The question is which biaxial strain in the (001) plane brings the mean nearest-neighbour distance of MgZnCd3Te5 (Cm) to 2.7241 Å, within 0.0020 Å. Calculations with PBEsol in VASP answer it. The set of possible settings is limited to -2, -1, 0, +1 and +2 %.

At -2 %, the first result is 2.7147 Å. So far the result is too low. Since stretching a crystal usually moves its atoms apart, the next setting is 0 %. It gave 2.7311 Å. A straight line through the last two runs reaches the target near -0.9 %. The nearest available setting is -1 %. It gives 2.7231 Å. This meets the target of 2.7241 Å within the tolerance. The search stops after three runs.